The band gap of Mg3Al2O6 (R3m) was to be brought to 4.016 eV, within 0.020 eV, by choosing the pressure. Each run used PBEsol in VASP. Runs were possible only at 0, 4, 8 and 12 GPa.

The first run, at 4 GPa, gave 3.733 eV.

Since the result was too low and the direction was not yet known, a run at 8 GPa was added. It returned 3.878 eV.

A linear estimate from the last two runs put the target near 11.8 GPa. The run at 12 GPa, the closest setting available, gave 4.015 eV.

That met the target of 4.016 eV within the tolerance, which closed the search.